A target maximum atomic spin moment among films with (001) faces that contain germanium

A maximum atomic spin moment of 0.523 μB, within 0.050 μB, is the target for a search among 8 films with (001) faces that contain germanium. Each candidate is calculated in turn with PBE in GPAW.

For each candidate, the mean nearest-neighbour distance has been obtained in earlier calculations. The values are as follows.

| candidate | crystal structure | film | mean nearest-neighbour distance (Å) |
|---|---|---|---|
| Fe2SiGe(001) | P2_1 | 13.8 Å | 2.33 |
| FeGe(001) | P2_13 | 4.7 Å | 2.38 |
| MnGe(001) | P2_13 | 7.1 Å | 2.45 |
| MnNi2Ge2(001) | Cmcm | 5.0 Å | 2.41 |
| MnGaGe(001) | P4/nmm | 5.9 Å | 2.64 |
| FeMoGe2(001) | P2_1 | 9.8 Å | 2.40 |
| CrGeTe2(001) | Pnnm | 8.2 Å | 2.76 |
| CoGe(001) | P2_13 | 9.3 Å | 2.37 |

The choice is guided by earlier results for films with (001) faces that contain germanium, in which a larger mean nearest-neighbour distance mostly came with a larger maximum atomic spin moment.

1. A value of 2.303 μB is calculated for the first candidate, MnGaGe(001).
2. As the last value lies above the target, CoGe(001), with a smaller mean nearest-neighbour distance of 2.37 Å, follows. It yields 0.498 μB.

With 0.498 μB, CoGe(001) meets the target of 0.523 μB after two runs.